For Li3Sb (P6_3/mmc), the thickness of a film with (0001) faces is sought at which the band gap equals 1.868 eV to within 0.030 eV. The band gap is calculated with PBE0@PBE using GPAW. The geometries were not relaxed in these calculations but taken from an earlier relaxation with PBE. No settings other than 4.2, 8.3, 12.5 and 16.7 Å could be computed in this series.

Starting at 4.2 Å, the calculation yielded 2.400 eV. Because the first run was made at the extreme setting and its result was too high, the search can proceed in one direction only. The run at 8.3 Å followed and gave 2.276 eV. The change was in the right direction but insufficient, so the setting was moved further, to 16.7 Å. It gave 1.851 eV. This result falls within the accepted tolerance around the target of 1.868 eV. No further setting was tested.